There are 9 crystals that contain zinc to choose from. The aim is a formation energy of -0.5469 eV/atom, within 0.0800 eV/atom. Candidates are calculated one after the other with MACE-MPA-0 in MACE. For each candidate, earlier calculations provide the volume per atom. The table collects these values.

| candidate | volume per atom (Å³) |
|---|---|
| ZnSnO2 (P-6m2) | 15.10 |
| SrZnRuO4 (I4mm) | 13.21 |
| Mg2ZnO3 (P-3m1) | 9.83 |
| Zn2Hg3Te5 (Imm2) | 33.95 |
| ZnSiBi2 (P4/mmm) | 24.29 |
| Zn6Te5S (P31m) | 28.06 |
| Zn5Hg3S8 (P3m1) | 22.61 |
| MgZn2SnO4 (Pm) | 14.11 |
| Mg7ZnO8 (Cmmm) | 9.70 |

For crystals that contain zinc, earlier results link volume per atom and formation energy. When the volume per atom is larger, the formation energy is mostly higher as well. This guides the search.

1. ZnSnO2 is the first candidate. It gives a formation energy of -1.0321 eV/atom.
2. This result is too low. A crystal with a larger volume per atom is tried next. That is ZnSiBi2, with a volume per atom of 24.29 Å³. It gives 0.3670 eV/atom.
3. The result is too high. The search moves to a smaller volume per atom. The next candidate is Zn5Hg3S8, at 22.61 Å³. It yields -0.5283 eV/atom.

The value meets the target of -0.5469 eV/atom. The search ends with this crystal.